Which biaxial strain in the (001) plane gives PdPt2Te3 (Cmc2_1) the in-plane stress we want

So for PdPt2Te3 (Cmc2_1), we're looking for the biaxial strain in the (001) plane where the in-plane stress comes out at -2.64 GPa, within 0.20 GPa. The runs are PET-OMat-S, done in UPET. We can't pick any setting we like. We can run at -2, -1, +1 and +2 %, and only there.

Let's begin at -1 %. We get -1.33 GPa.

So far the value is too high. We know that more stretching needs more tensile stress. So the next setting is -2 %. It gives -2.57 GPa. That is inside the tolerance. We end the search after two runs.